### A search over biaxial strain in the (0001) plane for a chosen mean nearest-neighbour distance of TiSiC2 (R3m)

The aim was to find the biaxial strain in the (0001) plane at which the mean nearest-neighbour distance of TiSiC2 (R3m) reached 1.924 Å, within 0.001 Å. This was done with PBEsol calculations in GPAW. Runs were possible at -1, 0, +1 and +2 % and at no intermediate or further settings.

The first value obtained, at +2 %, was 1.942 Å. The result up to this point had been too high. As stretching a crystal usually moves its atoms apart, +1 % lay on the side that should correct this, and it gave 1.936 Å. Drawing a straight line through the last two results placed the target near −1.0 %. The closest setting available was −1 %, and it gave 1.924 Å. This met the target within the tolerance, which concluded the search.

All runs described above are listed below in the order in which they were carried out.

<table>
<tr><th>strain (%)</th><th>mean nearest-neighbour distance (Å)</th></tr>
<tr><td>2</td><td>1.942</td></tr>
<tr><td>1</td><td>1.936</td></tr>
<tr><td>−1</td><td>1.924</td></tr>
</table>